The candidates are 10 crystals of space group R-3m. The goal is a Debye temperature of 360 K, within 30 K. Each candidate is calculated separately with PET-OMAD-S in UPET 0.3.1. Earlier calculations provide the starting data. The table lists the mean nearest-neighbour distance for each candidate.

| candidate | mean nearest-neighbour distance (Å) |
|---|---|
| TiNb2B6 | 1.97 |
| Sc2AlIn2N5 | 2.22 |
| Zr3Hf2N5 | 2.25 |
| SiGe | 2.37 |
| TaV2B6 | 1.93 |
| CdIr4 | 2.70 |
| AlMoN2 | 2.04 |
| YSc3P4 | 2.66 |
| MgPb3S4 | 2.83 |
| YZn | 2.97 |

Among crystals of space group R-3m, a larger mean nearest-neighbour distance mostly goes with a lower Debye temperature. The search uses this to choose the next candidate.

The first calculation is for Zr3Hf2N5. The Debye temperature is 551 K.

The value is too high. YSc3P4 is calculated next, because its mean nearest-neighbour distance of 2.66 Å is larger. The result is 500 K.

Since the value is too high, the next crystal needs a larger mean nearest-neighbour distance. MgPb3S4 has a mean nearest-neighbour distance of 2.83 Å. Its calculated value is 228 K.

A linear estimate from the last two results points to a mean nearest-neighbour distance of about 2.75 Å. The closest remaining candidate is CdIr4, with 2.70 Å. Its result is 350 K.

With 350 K, CdIr4 meets the target. In total, four runs were made.